# The lattice parameter a of NaLiS (half-Heusler) as a function of share of Na replaced by Ag

The question taken up next concerns NaLiS (half-Heusler): which share of Na replaced by Ag gives it a lattice parameter a of 6.041 Å, to within 0.008 Å? It is settled by calculations with PBE in GPAW. Calculations are available at 0, 25, 50, 75 and 100 % and at no other settings.

The search opens with a run at 0 %, which gives 6.210 Å. Too high a value from the first run, made at the end of the available range, leaves only one direction open. The next run therefore uses 50 % and gives 6.103 Å. Drawing a straight line through the two latest points, one expects the target at roughly 79 %. At 75 %, the nearest setting available, the calculation gives 6.058 Å. That step was in the right direction, though too short. Going on to 100 % gives 6.016 Å. For the target of 6.041 Å, the search ends without a match. The adjacent settings 75 % and 100 % fall on either side of it, neither within the tolerance. Closest is 75 %, at 6.058 Å, and a straight line between the two results meets the target near 85 %.

Gathered here, in the order of their execution, are all the runs described in this section.

\begin{tabular}{lr}
\hline
share replaced (\%) & a (Å) \\
\hline
0 & 6.210 \\
50 & 6.103 \\
75 & 6.058 \\
100 & 6.016 \\
\hline
\end{tabular}